**Finding the biaxial strain in the (0001) plane that gives Ti4CrC5 (R-3m) the wanted density**

I looked for the biaxial strain in the (0001) plane at which Ti4CrC5 (R-3m) has a density of 5.22 g/cm³, within 0.01 g/cm³. The runs used MACE-MPA-0 in MACE. Keep in mind that the settings are limited to -1.5, -1, -0.5 and 0 %.

The starting point was 0 %, which gave 5.19 g/cm³.

We are too low at this point. It is known that stretching a crystal usually lowers its density. That points to -0.5 %, which gives 5.22 g/cm³.

This lies within the tolerance of the target. The search took two runs.